**Target volume per atom of YSc2GaN4 (C2/m) and the corresponding strain along [001] under uniaxial stress**

The aim is to establish, by PBEsol calculations in Quantum ESPRESSO, the strain along [001] under uniaxial stress at which the volume per atom of YSc2GaN4 (C2/m) equals 11.72 Å³ to within 0.01 Å³. Calculations can only be run at the following settings: -3.6, -2.4, -1.2 and 0 %.

At −3.6 % the result is 11.58 Å³. With the current result too low, the search moves to −1.2 %, because stretching a crystal usually gives it more volume. The new value is 11.68 Å³. Drawing a straight line through the two most recent results puts the target near −0.2 %. At 0 %, the closest available setting, the result is 11.72 Å³. That lies within tolerance, and no further runs are needed.